**Target density of Ta2O5 (Pmmn): scan in biaxial strain in the (001) plane**

This section finds the biaxial strain in the (001) plane giving Ta2O5 (Pmmn) a density of 7.595 g/cm³, within 0.030 g/cm³, using r2SCAN calculations in the unnamed code. Calculations are available only at 0, +1.5, +3 and +4.5 %.

The search starts at +1.5 %, which gives 7.413 g/cm³.

The current value is too low. Since stretching a crystal usually lowers its density, the next setting is 0 %, which gives 7.590 g/cm³. This value meets the target within the tolerance, and the search is finished after two runs.